Among 9 crystals that contain strontium, a crystal with a Debye temperature of 263.4 K ± 8.0 K is sought. Candidates are calculated one by one with PET-OMAD-S+D3(BJ) in UPET 0.3.1. Candidates and their known mean atomic mass:

```
candidate	structure	mean atomic mass (u)
SrCaAsBr	P4/mmm	70.6
Na4SrCaV8O24	P422	26.6
SrSe	rock salt	83.3
BaSrZnMoO6	F-43m	48.2
Sr2Ca2AsPBr2	I4/mmm	65.1
SrSnO3	cubic perovskite	50.9
Sr2SeS	P4/mmm	71.6
SrCl2	fluorite	52.8
Sr4SeS3	Pm-3m	65.7
```

For crystals that contain strontium, earlier results indicate that the Debye temperature is mostly lower when the mean atomic mass is higher. This is used to select candidates.

First, Na4SrCaV8O24 is calculated, giving 402.4 K. This is too high, so a crystal with a higher mean atomic mass is next: BaSrZnMoO6, with a mean atomic mass of 48.2 u. It gives 466.6 K. The rule fails for BaSrZnMoO6, whose result is further from the target. The mean atomic mass is not all that counts. Since the result exceeds the target, the search turns to SrSe, whose mean atomic mass is higher, at 83.3 u. Its result is 266.9 K. This is within the tolerance of the target, so this crystal is the one sought.